Here's a search for the biaxial strain in the (11-20) plane at which TiB2 (P6/mmm) has a volume per atom of 8.475 Å³ (tolerance 0.020 Å³). All runs are SevenNet-0, done in SevenNet. The calculations can only be done at -3, -2, -1 and 0 %. Any answer has to come from that set.

At 0 %, the first calculation comes out at 8.591 Å³. As the value is too high and stretching a crystal usually gives it more volume, the search shifts to -1 %. That run gave 8.486 Å³. This one is inside the tolerance, which ends the search.